# Finding the share of Rh replaced by Au at which MgRh (CsCl type) reaches a wanted lattice parameter a

At which share of Rh replaced by Au does the lattice parameter a of MgRh (CsCl type) reach 3.0956 Å, within 0.0060 Å? We answer this with PET-OMAD-S calculations in UPET 0.3.1. Runs can be performed at 0, 25, 75 and 100 %, but not at any intermediate setting.

A first run at 75 % gives 3.2035 Å. This is too high, and one run does not show which way to go, so we try 0 %, which gives 3.0813 Å. The target lies between the results at 0 % and 75 %, so we try 25 % in between, which gives 3.1132 Å. The search ends without a match. Results for 0 % and 25 %, two adjacent settings, enclose 3.0956 Å but both miss the tolerance. We report 0 %, at 3.0813 Å, as the closest, and estimate from a straight line that the target would be reached at about 11 %.